The task in this exercise is to find the biaxial strain in the (0001) plane that brings the mean nearest-neighbour distance of TiPb2S6 (P-3m1) to 2.6067 Å, to within 0.0010 Å, using PBE+D3(BJ) as implemented in VASP 6.6.1. Calculations are available only at the following settings: -1.5, -0.75, 0, +0.75 and +1.5 %.

We begin at 0 % and obtain 2.6004 Å. The value so far is too low. Because stretching a crystal usually moves its atoms apart, the next setting should lie on the side this indicates, so we try +1.5 %. It gives 2.6143 Å. A straight line through the last two runs reaches the target at about +0.68 %. The nearest available setting is +0.75 %, which gives 2.6074 Å. Here the result meets the target within the tolerance, and the search is complete after three runs.